## Finding a suitable maximum gap near the Fermi level among point defects in crystals that contain aluminium

Which of 13 point defects in crystals that contain aluminium has a maximum gap near the Fermi level of 2.9 eV, within 0.1 eV? The maximum gap near the Fermi level was calculated for one candidate at a time with PBEsol in VASP 6.6.1.

Values of the distance to the site's neighbours from earlier calculations are available for all candidates and are shown in the table.

```
candidate  crystal structure                                                                defect  mean distance to neighbours (Å)
AlGa3O6                   Cm                                                              16.7% Zn                           2.0679
AlGaSbAs                 R3m                                            Te-doped, cell of 28 atoms                           2.7022
Sc5AlN6                 P2/m                                                                10% Mg                           2.2665
YSc3AlN5                  Cm                                             O-doped, cell of 30 atoms                           2.3041
AlInAsP                  R3m                                            Pb-doped, cell of 28 atoms                           2.7538
AlN                      R3m  Pb-doped, +2.25% biaxial strain in the (111) plane, cell of 32 atoms                           2.2521
Al2InSb3                P3m1                                                              16.7% Zn                           2.5989
YScAl4N6                  Cm                                             C-doped, cell of 36 atoms                           2.0258
MgZnAl4O8              F-43m                                            In-doped, cell of 28 atoms                           2.1286
AlGaO3                   R32                                                              12.5% Zn                           2.0516
Al5GaN6                 P31m                                             O-doped, cell of 36 atoms                           2.0150
Al2CdS4               spinel                                                              6.25% As                           2.5258
TaNbAl2O8                 Cm                                                               6.25% P                           2.3540
```

Within point defects in crystals that contain aluminium, the distance to the site's neighbours and the maximum gap near the Fermi level have mostly moved in opposite directions in earlier results, those with a larger distance to the site's neighbours having a smaller maximum gap near the Fermi level. The next candidate is chosen accordingly.

1. A first calculation on AlGa3O6 with 16.7% Zn yields 2.6 eV.
2. The value lies below the target. O-doped Al5GaN6, whose distance to the site's neighbours is smaller at 2.0150 Å, is therefore calculated next and gives 2.9 eV.

The result falls within the tolerance, so this crystal is the one that was looked for, and the search ends after two runs.